The task is to find, among 9 crystals that contain titanium, a crystal whose Fermi velocity is 2.572 ×10⁵ m/s to within 0.070 ×10⁵ m/s. Each candidate is calculated in turn with rSCAN, using GPAW 26.7.0. The crystal structures used here had been relaxed beforehand with PBE.

The mean atomic mass of every candidate is known in advance and is given in the following table.

| candidate | structure | mean atomic mass (u) |
|---|---|---|
| TiCu | CsCl type | 55.71 |
| TiCo | CsCl type | 53.40 |
| TiTaAlRu | P4mm | 89.22 |
| Ti2SiGe | Pmmm | 49.11 |
| TiZn3 | Cu3Au type | 61.00 |
| TiTaCuRu | P4mm | 98.36 |
| TiTaCoRu | P4mm | 97.20 |
| TiCu | WC type | 55.71 |
| TiBeB | P-6m2 | 22.56 |

We can guide the search with a trend seen in earlier results for crystals that contain titanium: where the mean atomic mass is higher, the Fermi velocity is mostly lower. We start with TiCu (WC type), whose Fermi velocity comes out as 2.883 ×10⁵ m/s. Because the value is above the target, we look for a higher mean atomic mass and take TiZn3 (61.00 u). Its result is 3.760 ×10⁵ m/s. Contrary to the rule of thumb, TiZn3 takes us further from the target. Clearly the mean atomic mass does not decide everything, and the search goes on. Since we are above the target, the next candidate should have a higher mean atomic mass. We choose TiTaAlRu, whose mean atomic mass is 89.22 u, and get 2.538 ×10⁵ m/s. The search among the crystals is complete, since this one meets the target of 2.572 ×10⁵ m/s.